Among 11 crystals of two elements, one is sought whose mean nearest-neighbour distance lies within 0.040 Å of 2.685 Å. Candidates are calculated one after the other, using r2SCAN+D3(BJ) in GPAW. The mean atomic mass is available for all candidates before the search. The list follows.

```
candidate    structure  mean atomic mass (u)
BeSe       zinc blende                    44
CuTe         rock salt                    96
HgBr            I4/mmm                   140
CdO          rock salt                    64
SrC2            I4/mmm                    37
SnS2             Fd-3m                    61
SnTe2           P6_3mc                   125
HgI             I4/mmm                   164
PbI2            P6_3mc                   154
SbF5          P6_3/mmc                    36
TiCl4             P2/c                    38
```

Earlier results for crystals of two elements show that a higher mean atomic mass mostly goes with a larger mean nearest-neighbour distance. This guides the choice of candidates. The first candidate is SbF5. Its mean nearest-neighbour distance comes out at 1.847 Å. The result is below the target. The next candidate should have a higher mean atomic mass. SnTe2, at 125 u, gives 2.958 Å. The last two points, joined by a straight line, reach the target near a mean atomic mass of 103 u. CuTe is the nearest candidate left (96 u). It gives 2.709 Å. This crystal is the match. The search took three runs.